**Search over pressure for a target maximum zone-centre phonon frequency without LO shift of GaInSb2 (R3m)**

The target was a maximum zone-centre phonon frequency without LO shift of 222.2 cm⁻¹ for GaInSb2 (R3m), with a tolerance of 1.0 cm⁻¹, and the setting to find was the pressure. All runs used PET-OMAD-S+D3(BJ) in UPET 0.3.1. I was limited to runs at 0, 1, 2 and 4 GPa, so no intermediate settings were tried.

The starting point was 1 GPa, and the run there gave 217.3 cm⁻¹. This was too low. With only one result I could not tell which way to move, so the second run was at 2 GPa, giving 222.6 cm⁻¹.

That matched the target of 222.2 cm⁻¹ within the tolerance, so I stopped. Between the runs, an interpolation put the exact value of 222.2 cm⁻¹ at around 1.92 GPa.